## The volume per atom of crystals that contain lutetium: a screening for a specified value

Calculations with PBE in CP2K 2026.2 are used to find which of 12 crystals that contain lutetium has a volume per atom of 10.999 Å³ to within 0.500 Å³, treating one candidate at a time.

For all candidates, the mean atomic mass is available beforehand, as listed below.

```
candidate          mean atomic mass (u)
La2LuInO6 (R3)                     66.4
LuAl3O6 (R3)                       35.2
Lu2Mg (R32)                       124.7
LuGa3O6 (Cm)                       48.0
LuGaAg2O4 (P1)                     65.6
LuYAl2O6 (R32)                     41.4
LuScN2 (C2/m)                      62.0
La2LuAl3O9 (Cmmm)                  45.2
Lu2VAsO8 (I-4m2)                   50.3
Lu3Ru2 (P6_3/m)                   145.4
Lu2InSbO6 (R3)                     68.3
LuZnTlC2 (P-4m2)                   93.8
```

Earlier results for crystals that contain lutetium show that those with a higher mean atomic mass mostly have a larger volume per atom. This guides the choice of candidates.

The first crystal taken up is La2LuInO6, and its volume per atom is found to be 15.788 Å³. As the value is too high, a candidate with a lower mean atomic mass is selected, namely LuAl3O6, with 35.2 u. Its result is 9.808 Å³. From the last two results, a straight line gives a mean atomic mass of about 41.4 u as the estimate for the target. The candidate closest to it among those remaining is LuYAl2O6 (41.4 u), for which the calculation gives 10.252 Å³. To bring the result up, a candidate with a higher mean atomic mass is needed. The next calculation is for La2LuAl3O9, with a mean atomic mass of 45.2 u, and gives 10.759 Å³. The crystal thus meets the target of 10.999 Å³, and the search concludes.